### Search among crystals of four elements for a target effective electron mass

Calculations with TPSS in VASP 6.6.1 are made for one candidate after another, to find which of 15 crystals of four elements has an effective electron mass of 0.66 mₑ within 0.04 mₑ.

From earlier calculations, the candidates have the following values of band gap.

```
candidate    structure  band gap (eV)
AlGa2SbAs2       I-4m2           0.36
HfSi2GeO8           P3           4.78
BaCaSn2O6         Amm2           1.14
Ba3Ti2SnO9        Amm2           2.34
Sr2HfGeO6        Fm-3m           4.41
Ca2ZrPbO6       P4/mmm           1.03
MgSn2TeO6        Fm-3m           2.11
MgSnAsP     I2_12_12_1           1.00
MgAlSe2I          P2/m           1.26
Ca2HfPbO6       P4/mmm           1.00
BaPbAsBr          Pmm2           0.33
Mg2AlAgSe4       I-42m           1.94
ZrAl2PbO6          R32           2.13
Sr2TiPbO6       P4/mmm           0.53
Mg2GeSn2O8        C2/m           1.80
```

Within crystals of four elements, earlier data show that crystals with a larger band gap mostly also have a larger effective electron mass. This is used to direct the search.

Starting with Mg2AlAgSe4, the result is 0.18 mₑ.

As the value is below the target, Sr2HfGeO6 is tried next, having a larger band gap (4.41 eV). It yields 0.36 mₑ.

Since the result is too low, HfSi2GeO8 is chosen next for its larger band gap of 4.78 eV. The result is 0.68 mₑ.

This matches the target of 0.66 mₑ within the tolerance, so the search is complete.